### Finding the shear strain between [001] and [110] that gives SiC (zinc blende) a target band gap

We want the band gap of SiC (zinc blende) to come to 1.12 eV, give or take 0.02 eV, and we look for the shear strain between [001] and [110] that does this. Each run is a PBEsol calculation in VASP 6.6.1. Keep in mind that runs are possible only at 0, +1.8, +3.6 and +5.4 %.

The first run, at 0 %, gives 1.23 eV.

With the first run at one end of the range giving too high a value, the search can only continue toward the other end. The next step is +1.8 %, which yields 1.13 eV. This meets the target: at +1.8 % the result is 1.13 eV, within range of 1.12 eV, after two runs.